This memo tracks a search on TiNiGe (half-Heusler). The share of Ti replaced by Zr is varied until the volume per atom is 14.6 Å³ within 0.1 Å³. All runs use MACE-MPA-0+D3(BJ) in MACE. We can run at 0, 25, 50, 75 and 100 % and at no other setting.

Start at 50 %. Result: 15.6 Å³.

Too high. The direction is not yet known. A probe at 0 % gives 14.6 Å³. The result is close enough to 14.6 Å³. The search ends here, after two runs.